Controlling the mean nearest-neighbour distance of Ga2SbAs (P3m1) by share of As replaced by P

At what share of As replaced by P does the mean nearest-neighbour distance of Ga2SbAs (P3m1) reach 2.5020 Å within 0.0040 Å? Runs with PBE in the unnamed code settle this. Calculations are available only at 0, 33.3, 66.7 and 100 %, so the answer must be chosen from these settings.

In the first run, at 66.7 %, the value obtained is 2.4859 Å. The value is below the target. As a single point gives no direction, the next run is at 33.3 %, which yields 2.5031 Å. The target of 2.5020 Å is thereby reached within the tolerance, after two runs in total.